### Searching crystals that contain sulfur for a wanted Sommerfeld coefficient

Task: among 8 crystals that contain sulfur, find one with a Sommerfeld coefficient of 1.715 mJ/(K²·mol of atoms), within 0.070 mJ/(K²·mol of atoms). Each candidate is calculated separately with PBEsol+DMFT in w2dynamics 1.1.5 on the bands of Quantum ESPRESSO 7.5. The crystal structures were relaxed beforehand with r2SCAN, a different method from the one used for these values. The calculations assume a paramagnet at 600 K. Before starting, look at the quasiparticle mass enhancement of the candidates, which earlier calculations provide:

```
candidate   structure  mass enhancement
NbS         rock salt             1.205
Ti5S4            I4/m             1.245
NbS          P6_3/mmc             1.176
SrNiS3       P6_3/mmc             1.048
TiV3S8           Immm             1.406
NiCu3Se2S2       Cmm2             1.159
Sr2CuS2O         Immm             1.004
V5S4             I4/m             1.315
```

In earlier results for crystals that contain sulfur, crystals with a larger quasiparticle mass enhancement mostly show a larger Sommerfeld coefficient. That is the rule used here to select candidates. As a first candidate, Sr2CuS2O gives 0.467 mJ/(K²·mol of atoms). The result is too low, so the search moves to a larger quasiparticle mass enhancement. For NbS (P6_3/mmc), with 1.176, the value is 3.003 mJ/(K²·mol of atoms). Drawing a straight line through the last two results gives a quasiparticle mass enhancement of about 1.089. The closest remaining candidate is SrNiS3, at 1.048, which gives 0.788 mJ/(K²·mol of atoms). Too low. A larger quasiparticle mass enhancement is needed, so NiCu3Se2S2 (1.159) is next, giving 1.923 mJ/(K²·mol of atoms). Here the search comes to an end without finding a suitable crystal. Based on the results and on the rule used to choose candidates, a quasiparticle mass enhancement between 1.048 and 1.159 would be needed, but none of the untried candidates has one. For reference, the closest result was for NiCu3Se2S2, at 1.923 mJ/(K²·mol of atoms).